## Selecting by minimum direct gap from a set of crystals that contain selenium

Problem: among 13 crystals that contain selenium, find one with a minimum direct gap within 0.060 eV of 0.352 eV. Method: LDA, in SIESTA 5.4.2, calculating one candidate after another. Before these calculations, the structures were relaxed with a different method, PBE.

The mean atomic mass is already known for every candidate, as listed below.

| candidate | structure | mean atomic mass (u) |
|---|---|---|
| Mg4Te3Se | Cm | 69.9 |
| MgZnSeS | R3m | 50.2 |
| Mg2Zn2TeSe3 | P3m1 | 68.0 |
| CsRbSc2Se4 | C2/m | 78.0 |
| NaBiSe2 | Fd-3m | 97.5 |
| Zn8Te3Se4S | P3m1 | 78.4 |
| ZnCd2SeS2 | P3m1 | 72.2 |
| ZnPbSeS | R3m | 95.9 |
| Sn5Te2SeS2 | I4mm | 99.2 |
| Y2CdSe4 | spinel | 86.6 |
| NaLiSe | half-Heusler | 36.3 |
| Zn5TeSe4 | I-4m2 | 77.0 |
| SnPbSeS | R3m | 109.2 |

We can be guided by a trend seen before in crystals that contain selenium: those with a higher mean atomic mass mostly have a smaller minimum direct gap.

Our first choice is Mg4Te3Se, which gives 1.901 eV.

We are above the target, so we move to Sn5Te2SeS2, with a higher mean atomic mass of 99.2 u. Its result is 0.322 eV.

This is the crystal we were looking for, so the search ends after two runs.